# Data for crystals of four elements: locating a given electronic permittivity

This section records a search among 13 crystals of four elements for one with an electronic permittivity of 6.144, with a tolerance of 0.200. Candidates are calculated one after another with PBE using the unnamed plane-wave code. The table below gives the band gap of each candidate, taken from earlier calculations.

| candidate | structure | band gap (eV) |
|---|---|---|
| ScAl2InN4 | P3m1 | 1.62 |
| GeSnPb2Cl8 | Pm | 2.89 |
| Sc3GaIn2N6 | R3 | 1.57 |
| CsTlSnF6 | P3m1 | 4.96 |
| Li2ZrTeO6 | R3 | 2.84 |
| CsKSn4Cl10 | I422 | 3.05 |
| YScAlN3 | P3m1 | 0.38 |
| ZnPbTeSe | R3m | 0.94 |
| Rb2PtBr3Cl3 | R3m | 1.60 |
| Be3CdTe2S2 | R3m | 1.38 |
| Sc2AlGaN4 | Cm | 1.04 |
| Si4GePbN8 | Pm | 1.43 |
| YAlInN3 | Cm | 1.96 |

Previous work on crystals of four elements shows that a larger band gap usually goes with a lower electronic permittivity. Within crystals of four elements, this serves as a guide when choosing which candidate to calculate.

For Li2ZrTeO6, the first candidate, the electronic permittivity comes out at 4.401. The value is too low. A crystal with a smaller band gap is taken next, YAlInN3 (1.96 eV), and gives 6.212. The search therefore ends here, after two runs, with this crystal as the answer.